Adjusting biaxial strain in the (0001) plane to reach a target Fermi velocity in CoNiRu (P3m1)

For CoNiRu (P3m1), the biaxial strain in the (0001) plane is varied until the Fermi velocity comes to 2.87 ×10⁵ m/s within 0.01 ×10⁵ m/s, with each run calculated by PBEsol in VASP. The available settings are 0, +1, +2 and +3 %, and runs at settings in between are not possible.

The first run, at 0 %, gives 2.99 ×10⁵ m/s.

Starting from an end setting gave a result that is too high. The search therefore proceeds in the one direction left open, to +1 %, where the result is 2.95 ×10⁵ m/s.

A straight line through the last two runs reaches the target at about +3.0 %. The nearest available setting is +3 %, which gives 2.87 ×10⁵ m/s.

The search is complete after three runs, since the value meets the tolerance.